Screening crystals that contain beryllium by minimum direct gap

Which of 14 crystals that contain beryllium has a minimum direct gap of 5.2 eV, within 0.3 eV? The minimum direct gap is calculated for one candidate at a time with GLLB-SC in GPAW. The structures were not relaxed with the method used here. They were relaxed with r2SCAN first.

Known beforehand is the mean atomic mass of every candidate:

| candidate | structure | mean atomic mass (u) |
|---|---|---|
| ZnBe2F6 | C222 | 21.9 |
| Be4TeSe3 | P-43m | 50.1 |
| BeHgS2 | R3m | 68.4 |
| BePb2SeS2 | P3m1 | 94.4 |
| ZnBeTe2 | P3m1 | 82.4 |
| BeCd2SeS2 | P3m1 | 62.8 |
| BeCdHgSe3 | P3m1 | 93.2 |
| ZnBe2Cl6 | C222 | 32.9 |
| ZnBe2H6 | C222 | 9.9 |
| BeTe | zinc blende | 68.3 |
| BeSe | P4_2/mnm | 44.0 |
| Be2SiSnP4 | I-4 | 36.1 |
| ZnBe5Cd3Hg3S12 | P31m | 59.8 |
| BeCd2SeS2 | Imm2 | 62.8 |

Earlier results for crystals that contain beryllium show that a higher mean atomic mass mostly goes with a smaller minimum direct gap. This guides the choice among the candidates.

The first candidate is ZnBe2Cl6. Its minimum direct gap comes out at 7.8 eV. The value is too high. So the next pick is ZnBe5Cd3Hg3S12, whose mean atomic mass is higher, at 59.8 u. It gives 1.8 eV. A straight line through the last two results puts the target at a mean atomic mass of about 44.6 u. Of the candidates left, BeSe is closest, at 44.0 u. It gives 5.1 eV. This crystal is the one sought. No further candidates need checking.